### Adjusting the strain along [110] under uniaxial stress to set the band gap of YSc2InN4 (I-4m2)

The aim here is to find the strain along [110] under uniaxial stress at which YSc2InN4 (I-4m2) has a band gap of 0.645 eV, to within 0.010 eV, using PBE in FLEUR. Before these calculations, all structures were relaxed with PBEsol. Runs are only possible at the following settings: -3, -2, -1 and 0 %.

At 0 %, the starting point, the result is 0.760 eV. Next came -1 %, which gave 0.718 eV. It was chosen because the first run, made at the outermost setting, had produced a value that was too high, leaving only the settings on one side. A linear estimate through the two most recent results points to about -2.7 %. At -3 %, the nearest setting available, we get 0.608 eV. From a linear estimate based on the last two runs, the target lies at about -2.3 %. Running at -2 %, the nearest available setting, yields 0.666 eV. This search finds no suitable setting. The closest result is 0.666 eV, from -2 %, and it belongs to the neighbouring pair -3 % and -2 %, whose results lie on either side of the target of 0.645 eV without either being within the tolerance. A straight line between them reaches the target at roughly -2.4 %.